The task is to pick out, from 8 crystals of space group I4/mmm, a crystal whose minimum direct gap is 1.45 eV within 0.01 eV. Candidates are run one after another with HSE06+D3(BJ)-ATM in the unnamed plane-wave code. Before these runs the structures were relaxed with a different method, PBE. Each candidate's mean atomic mass, known beforehand, is listed below.

```
candidate  mean atomic mass (u)
Sc4AlN5                   27.68
YSc4N5                    33.88
LiAuO                     73.30
Sc3Al2N5                  25.89
Sc3In2N5                  43.45
Sc4InN5                   36.47
Sc3Ga2N5                  34.43
Sc4GaN5                   31.96
```

In earlier results for crystals of space group I4/mmm, a larger minimum direct gap was mostly found together with a higher mean atomic mass. This steers the choice.

Began with Sc4AlN5 and got 1.11 eV.

Result below target. Next candidate Sc4InN5, whose mean atomic mass of 36.47 u is higher. It gives 1.26 eV.

Linear estimate from the last two results: target near a mean atomic mass of 47.60 u. Closest remaining candidate is Sc3In2N5 (43.45 u). Result: 1.45 eV.

This crystal meets the target of 1.45 eV. Search ended after three runs.